**Which of the crystals of three elements has the wanted band gap?**

Among 12 crystals of three elements, one with a band gap of 6.28 eV, within 0.08 eV, is wanted. The calculations are done with B3PW91 in PySCF, candidate by candidate. Before these calculations, the structures had been relaxed with another method, r2SCAN. Here are the candidates with their mean atomic mass, which is known in advance.

| candidate | structure | mean atomic mass (u) |
|---|---|---|
| Ga4SbP3 | Amm2 | 61.70 |
| SrSbH | R3m | 70.13 |
| SrAsH | R3m | 54.52 |
| In2AsP | P3m1 | 83.88 |
| Sn2TeS3 | C2 | 76.87 |
| Si2GeSn | Pmm2 | 61.88 |
| Al4As3P | Amm2 | 45.46 |
| SrPH | R3m | 39.87 |
| TiGeO4 | F-43m | 30.75 |
| SnPbO3 | cubic perovskite | 74.78 |
| AlB3Sb4 | P-43m | 68.31 |
| Ga3InAs4 | Amm2 | 77.96 |

Earlier results for crystals of three elements show that those with a higher mean atomic mass mostly have a smaller band gap. We use this to guide the choice of the next candidate.

1. The first candidate is Ga3InAs4, with a band gap of 0.97 eV.
2. Since the result is below the target, we look for a lower mean atomic mass. TiGeO4, at 30.75 u, gives 6.27 eV.

This crystal is the one we were looking for, so the search ends after two runs.